## Crystals that contain cadmium: selection by minimum direct gap

Goal: a minimum direct gap of 2.104 eV, within 0.070 eV, among 8 crystals that contain cadmium. Method PBEsol, program SIESTA 5.4.2, one crystal per run. Geometry from a prior relaxation with HSE06. Mean atomic mass is available for every candidate:

```
candidate   structure  mean atomic mass (u)
TaCd2N3          C2/m                 74.63
Zn4CdSe3S2        R3m                 67.50
CdCN2            R-3m                 38.11
CdAg2SiTe4      I-42m                108.33
CdPb4Te5         C2/m                157.92
Ba3CdO4          Amm2                 73.55
CdAg2SiTe4        I-4                108.33
MgZn2CdS4       I-42m                 49.46
```

Previous results for crystals that contain cadmium: higher mean atomic mass, mostly smaller minimum direct gap. Used to order the candidates. CdAg2SiTe4 (I-42m) first. Result 0.301 eV. This is too low, so the next candidate has a lower mean atomic mass: CdCN2, with 38.11 u. It gives 2.493 eV. Estimate by straight line: mean atomic mass ≈ 50.57 u. Next MgZn2CdS4 (49.46 u): 2.096 eV. This is the crystal sought. Search closed.